### Finding a crystal with a chosen ionisation energy among films that contain hydrogen

Calculations with PBEsol in VASP 6.6.1, one candidate at a time, are used to find which of 12 films that contain hydrogen has an ionisation energy of 5.893 eV, within 0.100 eV.

We start from known values. The band gap of each candidate has been calculated before, and the table shows the results.

| candidate | crystal structure | film | band gap (eV) |
|---|---|---|---|
| Rb2CaH4(001) | I4/mmm | 7.3 Å | 2.949 |
| MgZnHF3(110) | Cmcm | 9.0 Å | 5.158 |
| MgH2(100) | rutile | 6.7 Å | 2.969 |
| LaAlH6(11-20) | R-3m | 9.7 Å | 1.956 |
| Li2HCl(11-20) | R-3m | 11.6 Å | 3.596 |
| Cs2PtH2Br4(110) | – | 8 Å, H at the surface | 2.555 |
| BaPbH6(11-20) | R-3m | 3.6 Å | 0.862 |
| NaLi2H3(10-10) | P-3m1 | 13.1 Å | 2.753 |
| Mg3H2Cl4(100) | – | 7 Å, Cl at the surface | 4.399 |
| Li4HN(001) | – | 10 Å, Li at the surface | 1.021 |
| SrCaH4(010) | Pmc2_1 | 20.8 Å | 2.771 |
| PbHCl(11-20) | P6_3/mmc | 5.9 Å | 0.536 |

Among films that contain hydrogen, a larger band gap mostly goes with a higher ionisation energy, according to earlier results. This helps us choose the next candidate. The first candidate is Mg3H2Cl4(100), and its ionisation energy comes out as 7.362 eV. Since the value is too high, we look for a smaller band gap. MgH2(100), at 2.969 eV, gives 5.837 eV. This is the crystal we were looking for, so the search ends after two runs.